The question addressed here is at which shear strain between [1-100] and [0001] the c-axis lattice thermal conductivity at 300 K of Al2BAs3 (P3m1) comes to 43.0 W/(m K), allowing a deviation of 0.2 W/(m K). Calculations with PET-MAD-S 1.6, run in UPET 0.3.1, are used to answer it. Runs can be carried out at 0, +1.2, +2.4 and +3.6 % and at no other settings.

A first calculation at 0 % returns 45.6 W/(m K). The search began at one end of the settings, where the result turned out too high. Only one direction was left open after that, and the following run, at +1.2 %, gave 43.7 W/(m K). That step moved toward the target without reaching it. Going further in the same direction, the run at +2.4 % gives 43.0 W/(m K). With this the search was complete, since the result is within the tolerance.

The runs described above are summarised in the table that follows, listed in the order in which they were run.

```
strain (%)  c-axis lattice thermal conductivity at 300 K (W/(m K))
0                                                             45.6
1.2                                                           43.7
2.4                                                           43.0
```